We want the share of S replaced by O at which ZnS (zinc blende) has a volume per atom of 15.1 Å³, within 0.4 Å³. To find it, runs are made with PBE in Quantum ESPRESSO. Only the settings 0, 25, 50, 75 and 100 % are available for calculation.

The search starts at 25 %. The result there is 17.9 Å³. That is too high, and one run does not show which way to go, so a second run is made at 50 %. It gives 15.8 Å³. The direction was right, but the step fell short, so we continue to 100 %. The result is 12.3 Å³. Since the target falls between the values at 50 % and 100 %, we try 75 %, which lies in between, and obtain 14.0 Å³. No available setting meets the tolerance. The neighbouring settings 50 % and 75 % give results on either side of 15.1 Å³, and the closest is 50 %, at 15.8 Å³. Interpolating linearly between them, the target would be reached at roughly 60 %.